Finding the share of Ge replaced by Ti that gives GeO2 (Pbcn) a target lattice parameter c

The question here is at which share of Ge replaced by Ti the lattice parameter c of GeO2 (Pbcn) reaches 4.887 Å, within 0.006 Å, and we answer it with PET-MAD-S 1.6 calculations in UPET. Only the settings 0, 25, 50, 75 and 100 % are available for runs, so the search is limited to these.

The first run, at 75 %, gives 4.864 Å. Because the result is too low and the trend is not yet known, a second calculation follows at 25 %, with 4.803 Å. A straight line through the last two runs reaches the target at about 94 %. The nearest available setting is 100 %, and it gives 4.889 Å. This meets the tolerance, and the search is finished.